We look for the pressure that brings the mean nearest-neighbour distance of Mg3Cd3Sb4 (P-42m) to 2.838 Å, to within 0.005 Å, calculating with PBEsol in VASP. The settings available for the runs were 0, 1.5, 3 and 6 GPa, and no others.

The first run, at 3 GPa, gives 2.808 Å. The value so far is too low. Since pressure usually brings the atoms closer together, the next setting should lie on the side that corrects this, so we try 1.5 GPa, which gives 2.836 Å. The result is within the tolerance, so the search is complete after two runs in total.